The band gap of Ga7InSe4S4 (Cm) depends on the strain along [010] under uniaxial stress. The setting at which it reaches 1.074 eV, within 0.020 eV, is located here by calculations with PBE+D3(BJ) in VASP 6.6.1. Only the settings -2, -1, 0, +1 and +2 % are accessible to calculation.

Starting at −2 %, one obtains 1.231 eV. The next run uses −1 % and gives 1.149 eV. It was chosen because the first run, at a setting at one end of the range, had given a value that was too high, which left only settings on one side.

Drawing a straight line through the two most recent results, one expects the target at roughly −0.1 %. At 0 %, the nearest setting to this, the value is 1.067 eV. The deviation from the target is within the tolerance, and the search ends here.

For reference, every run is collected below in the order of execution.

```
strain (%),band gap (eV)
-2,1.231
-1,1.149
0,1.067
```